This section describes a search among 12 crystals that contain oxygen for a minimum direct gap of 1.17 eV (tolerance 0.09 eV). Candidates were calculated sequentially with PBE in GPAW. Each candidate's formation energy is already known from earlier calculations, and the values are tabulated as follows.

\begin{tabular}{lrr}
\hline
candidate & structure & formation energy (eV/atom) \\
\hline
MgNb2O6 & Cmmm & -2.69 \\
NbAlO4 & P-4m2 & -2.62 \\
Pb2B2O5 & P-1 & -1.87 \\
TiMnO3 & R-3 & -2.37 \\
KTi2BiO6 & Amm2 & -2.41 \\
MgZn2Cd3O6 & Cm & -1.39 \\
MgZrAl2O6 & R32 & -2.92 \\
Ca2TiTeO6 & C2/m & -2.39 \\
BaCaYSbO6 & F-43m & -2.58 \\
HfTi3O8 & C222 & -3.12 \\
Rb2Sn2O3 & R-3m & -1.42 \\
CdAl2O4 & spinel & -2.39 \\
\hline
\end{tabular}

Among crystals that contain oxygen, a higher formation energy has in earlier results mostly gone with a smaller minimum direct gap. The selection of candidates was guided accordingly.

The first calculation, for MgZn2Cd3O6, yields a minimum direct gap of 0.37 eV.

Being below the target, this result points to a lower formation energy. Pb2B2O5, with -1.87 eV/atom, was therefore calculated next and gives 2.88 eV.

The last two results, connected by a straight line, point to a formation energy of around -1.54 eV/atom. Of those remaining, Rb2Sn2O3 lies nearest at -1.42 eV/atom and yields 1.23 eV.

The search thus ends with this crystal, whose value agrees with the target of 1.17 eV within the tolerance.